Which of 10 crystals of 5 elements has a formation energy of -1.6988 eV/atom, within 0.0300 eV/atom? We calculate the formation energy for one candidate at a time, with PBE+D3(BJ) in GPAW. Here is the mean nearest-neighbour distance of each candidate, as found in earlier calculations.

```
candidate       structure  mean nearest-neighbour distance (Å)
VSn2Te3SeS2          P3m1                               2.6766
Hf2TiSnSe4S4           Cm                               2.5256
Ta2ReMoTe4S4           Pm                               2.5137
TaNbW2SeS7             Pm                               2.4430
Al5Ga3Te3Se3S2         Pm                               2.4640
AlGaIn4Se3S3           Cm                               2.5429
TaMo2SnSe4S4         P3m1                               2.5136
Hf2Ti2BrN4Cl3          Pm                               2.2017
AlGa3In4Se4S4          Pm                               2.4783
Ga6In6TeSe9S2        P31m                               2.5533
```

For crystals of 5 elements, earlier results suggest that the formation energy is mostly higher when the mean nearest-neighbour distance is larger. We let this guide the search. We start with Hf2TiSnSe4S4. Its formation energy comes out as -1.1403 eV/atom. To come down, we choose Al5Ga3Te3Se3S2, whose mean nearest-neighbour distance is smaller, at 2.4640 Å. Its result is -0.5355 eV/atom. The rule of thumb fails for Al5Ga3Te3Se3S2: its result moved away from the target. The mean nearest-neighbour distance is not the whole story, so we go on. Since the value is too high, the next candidate has a smaller mean nearest-neighbour distance: Hf2Ti2BrN4Cl3 with 2.2017 Å, giving -1.7073 eV/atom. So this is the crystal we wanted, found after three runs.